This entry records the search for the biaxial strain in the (001) plane at which the volume per atom of In6As4PN (Pmm2) reaches 26.094 Å³, within 0.050 Å³. Each run is a PET-OMat-S calculation performed in UPET. Calculations are available only at the following settings: -2.4, -1.2, 0, +1.2 and +2.4 %.

The search begins at 0 %, where the result is 26.396 Å³.

So far the result is too high. It is known that stretching a crystal usually gives it more volume. The search therefore moves to -2.4 %, which yields 25.823 Å³.

The straight line defined by the last two runs meets the target at approximately -1.3 %. The next run is therefore made at -1.2 %, the nearest available setting, giving 26.121 Å³.

The deviation from the target is within the tolerance, and the search stops here.